## Finding the strain along [100] under uniaxial stress at which PdPtSi2 (Pmn2_1) reaches a target density

The strain along [100] under uniaxial stress is sought at which the density of PdPtSi2 (Pmn2_1) reaches 10.110 g/cm³, within 0.006 g/cm³. This is answered by calculations with PET-OMAD-S in UPET. Available settings: -4.5, -3, -1.5 and 0 %. No other settings can be run.

The search is started at 0 %. The result is 10.097 g/cm³.

-1.5 % is chosen next. The reason is that the current value is too low and stretching a crystal usually lowers its density. The run at -1.5 % gives 10.127 g/cm³. The target of 10.110 g/cm³ is bracketed by -1.5 % and 0 %. These settings are neighbours, so nothing lies between them. Neither result is within the tolerance. 0 % gives the closest value, 10.097 g/cm³. The estimate from a straight line between the two is about -0.6 %.